Which of 12 crystals that contain oxygen has a Young's modulus of 142.64 GPa, within 10.00 GPa? The Young's modulus is calculated with PET-MAD-S 1.6+D3(BJ) in UPET, one candidate at a time.

Earlier calculations supply the following values of volume per atom:

| candidate | structure | volume per atom (Å³) |
|---|---|---|
| SnSiO4 | F-43m | 22.108 |
| Li2TiMoO6 | R3 | 9.855 |
| W4Se5O3 | Cm | 17.412 |
| Ga3In3WO12 | R3 | 11.219 |
| VAgO3 | Fd-3m | 11.835 |
| ZrHfMo4O16 | C2/m | 14.595 |
| HfO2 | P4_2/nmc | 11.023 |
| SiGeSn2O8 | Cmmm | 10.197 |
| AlInO3 | R32 | 10.449 |
| PbTiO3 | cubic perovskite | 12.056 |
| SnO2 | Pa-3 | 10.959 |
| PbTiO3 | P4mm | 12.573 |

Earlier results for crystals that contain oxygen show that those with a larger volume per atom mostly have lower values of Young's modulus. This guides the choice.

The first candidate is AlInO3, with a Young's modulus of 259.84 GPa.

The value is too high, so ZrHfMo4O16 is tried next for its larger volume per atom of 14.595 Å³. It gives 64.22 GPa.

A linear estimate from the last two results points to a volume per atom of about 12.933 Å³. The nearest remaining candidate is PbTiO3 (P4mm), at 12.573 Å³, which gives 123.04 GPa.

Through the last two results, a straight line meets the target near a volume per atom of 11.899 Å³. VAgO3, with 11.835 Å³, is closest of those left and gives 99.87 GPa.

The result for VAgO3 moved away from the target, against the rule of thumb, so the volume per atom is not all that counts. The search goes on. To go up, the next choice is SnO2, whose volume per atom of 10.959 Å³ is smaller. It gives 303.94 GPa.

This is more than the target, which points toward a larger volume per atom. Ga3In3WO12, with 11.219 Å³, gives 139.00 GPa.

Being close enough to 142.64 GPa, this crystal ends the search.